This search looks for the biaxial strain in the (001) plane that gives In2O3 (Ia-3) a mean nearest-neighbour distance of 2.1770 Å. The tolerance is 0.0020 Å. Each run uses MACE-MPA-0 in MACE. Only -2.4, -1.2, 0, +1.2 and +2.4 % can be used. Other settings are not available for runs.

The search starts at −1.2 %. The result is 2.1583 Å. The value so far is too low. It is known that stretching a crystal usually moves its atoms apart. The next setting is therefore 0 %. It gives 2.1686 Å. A straight line through the last two runs reaches the target at about +1.0 %. The nearest available setting is +1.2 %. It gives 2.1768 Å. This lies within the tolerance. The search took three runs.

The table lists all runs described above. They appear in the order they were made.

```json
[
  {"strain (%)": -1.2, "mean nearest-neighbour distance (Å)": 2.1583},
  {"strain (%)": 0, "mean nearest-neighbour distance (Å)": 2.1686},
  {"strain (%)": 1.2, "mean nearest-neighbour distance (Å)": 2.1768}
]
```